**Adjusting pressure to reach a set maximum zone-centre phonon frequency without LO shift in As2H2C9S2Cl2 (P-1)**

At which pressure would the maximum zone-centre phonon frequency without LO shift of As2H2C9S2Cl2 (P-1) come to 3200 cm⁻¹, within 2 cm⁻¹? This was determined by r2SCAN+D3(BJ) calculations in the unnamed code. Only the settings 0, 0.5, 1 and 2 GPa were available for the runs.

A first calculation was made at 2 GPa. The result was 3205 cm⁻¹.

A value that was too high came from the first run, which had used the setting at the end of the range. The search therefore continued with 1 GPa on the only side left, and this run gave 3194 cm⁻¹.

No available setting met the tolerance. Settings 1 GPa and 2 GPa were neighbours whose results bracketed the target of 3200 cm⁻¹, yet both fell outside the tolerance. The closest result, 3205 cm⁻¹, came from 2 GPa. Linear interpolation between them placed the target at about 1.55 GPa.